## Band gap of ZnS (zinc blende) as a function of uniaxial strain along z

The uniaxial strain along z at which the band gap of ZnS (zinc blende) equals 2.04 eV, to within 0.01 eV, is found by calculations in the unnamed plane-wave code with LDA. The set of settings for which results can be obtained is limited to -3, -2.5, -2, -1.5, -1, -0.5, 0, +0.5, +1, +1.5, +2, +2.5 and +3 %.

At 0 %, the first run yields 2.13 eV. Too high. To find the direction, a second run follows at -1 %, with the result 2.15 eV. A line through the last two points meets the target at about +4.50 %. The run at +3 %, the nearest setting, yields 1.95 eV. A straight line through the last two runs reaches the target at about +1.20 %. The nearest available setting is +1 %, which gives 2.07 eV. The linear estimate from the last two runs is about +1.50 %. The next run is at the nearest setting, +1.5 %, and gives 2.04 eV. The tolerance is met, so no further run is needed.